**Screening crystals that contain germanium for a target Debye temperature**

Among 15 crystals that contain germanium, one with a Debye temperature of 719.28 K ± 20.00 K is sought. Each candidate is calculated in turn, using GFN1-xTB in tblite. The volume per atom of each candidate is known from earlier calculations:

```
candidate	volume per atom (Å³)
Ge7C5 (R3)	14.51
Si5Ge6Sn (Pmm2)	23.79
Si4GeSn (I-4m2)	23.78
Si2GeSn (Fmm2)	25.94
Si2Ge3C (P3m1)	19.91
Si6GeSn5 (P31m)	26.31
TiSi4GeN8 (I-4)	10.66
Si4GePbN8 (I-4)	11.65
SiGe8Sn3 (P31m)	25.94
Si5Ge4Sn3 (P3m1)	25.32
Si2Ge4SnPb (I-4)	26.08
ZrSi4GeN8 (Pm)	11.97
SiGe7 (P3m1)	24.03
Ge4C (I-4m2)	19.23
Si4GePbN8 (F-43m)	10.14
```

For crystals that contain germanium, earlier results indicate that Debye temperatures mostly fall as volumes per atom rise. Candidates are chosen accordingly.

The search begins with Si5Ge4Sn3, which gives 291.10 K.

Below target. Si4GePbN8 (F-43m), whose volume per atom is smaller at 10.14 Å³, gives 724.46 K.

This crystal is the one sought. Search complete.